We look for the biaxial strain in the (0001) plane at which GaBPN (P3m1) has a Debye temperature of 731 K, within 2 K, and run PBEsol calculations in Quantum ESPRESSO to find it. For this question, the data set offers runs at 0, +1.2, +2.4 and +3.6 % and nowhere else.

The first run, at 0 %, gives 750 K. A value that is too high at the outermost setting leaves only one direction open. The search therefore tries +1.2 % next and obtains 741 K.

Drawing a straight line through the last two results, we expect the target at about +2.5 %. The run at +2.4 %, the nearest option, yields 730 K. The result is close enough to the target, and no further run is needed.

This table collects the runs described so far and keeps their order of execution.

| strain (%) | elastic Debye temperature (K) |
|---|---|
| 0 | 750 |
| 1.2 | 741 |
| 2.4 | 730 |